Choosing the isotropic strain at which SrCl2 (fluorite) attains a required shortest interatomic distance

At which isotropic strain does the shortest interatomic distance of SrCl2 (fluorite) reach 3.006 Å, to within 0.006 Å? Calculations with PBEsol in the unnamed plane-wave code are used to find out. Runs are possible at -3, -2, -1.5, -1, -0.5, 0, +0.5, +1.5, +2, +2.5 and +3 % and at no other settings.

At 0 %, the starting point, the result is 2.991 Å. The value so far is too low. Since stretching the lattice lengthens the bonds, the next setting to try is +2 %, which gives 3.051 Å. The last two points, joined by a straight line, reach the target at about +0.50 %. The closest available setting, +0.5 %, gives 3.006 Å. That is close enough to the target to count, and the search ends here.